We look for a longitudinal speed of sound of 6.9 km/s, within 0.1 km/s, among 15 crystals of space group Pm-3m. One crystal is calculated at a time. The method is LDA, and the program is Quantum ESPRESSO.

The table below lists the volume per atom of each candidate. These values come from earlier calculations.

```
candidate  volume per atom (Å³)
Sc3GaPb                    24.0
Ba3MgO4                    18.5
Li4IBr3                    20.3
Hf4CN3                     11.3
Ca4Se3O                    22.0
La4SbAs3                   29.2
SrSn3Te4                   31.5
SrPb3S4                    25.1
Ba3CdF8                    17.0
Li4I3Br                    23.2
Sc3PbS4                    18.8
BaMg3O4                    13.3
Y4As3P                     22.7
Ti4C3N                      9.5
Li4HI3                     22.1
```

For crystals of space group Pm-3m, earlier data link volume per atom and longitudinal speed of sound in opposite directions. A larger volume per atom mostly comes with a lower longitudinal speed of sound. The search follows this link.

Candidate one is Sc3PbS4. Its calculated longitudinal speed of sound is 5.7 km/s.

The last result is too low. A smaller volume per atom should help, so BaMg3O4 (13.3 Å³) is calculated. It gives 6.9 km/s.

This matches the target of 6.9 km/s within the tolerance. The search ends with this crystal.